The aim is to find, among 10 crystals of three elements, one whose volume per atom comes to 29.430 Å³, within 0.400 Å³. I ran PBE+D3(BJ) in VASP 6.6.1 for one candidate at a time.

Here are the candidates with their mean atomic mass, which I had before the search.

```
candidate	structure	mean atomic mass (u)
TaSnS4	P-6m2	71.3
Ga4Te3S3	Cm	75.8
NbW2S6	Cm	72.5
Bi5Sb3Se12	Pm	117.9
VBiC2	R3m	71.0
BiSbSe2	P3m1	122.2
CuTe2I	P2_1/c	111.4
In2Se2S	P-3m1	83.9
WMo2S6	Cm	63.1
As2SeS2	Cm	58.6
```

I chose candidates using a trend from earlier results for crystals of three elements. Within this group, a higher mean atomic mass is mostly accompanied by a larger volume per atom.

The search began with Ga4Te3S3, which gave a volume per atom of 24.407 Å³. The result was below the target, so the next run was CuTe2I, with its higher mean atomic mass of 111.4 u. It gave 29.468 Å³. Since this result is within the tolerance, I stopped here. This is the crystal the search was for.